### Finding the pressure that gives GeSb2Te2Se2 (I-4m2) the wanted lattice parameter c

The task is to find the pressure that brings the lattice parameter c of GeSb2Te2Se2 (I-4m2) to 11.0370 Å, within 0.0100 Å, using LDA in SIESTA 5.4.2. The runs available to us cover 0, 1, 2 and 4 GPa, and nothing in between.

At 2 GPa, the first calculation comes out at 10.9672 Å. With the value too low, and given that pressure usually shortens the lattice parameters, the next setting to try is 0 GPa. It gives 11.1025 Å. Drawing a straight line through these two points, the target falls at roughly 1.0 GPa. We go to 1 GPa, the closest setting we can use, and get 11.0313 Å. Here the result is inside the tolerance, and the search is done after three runs.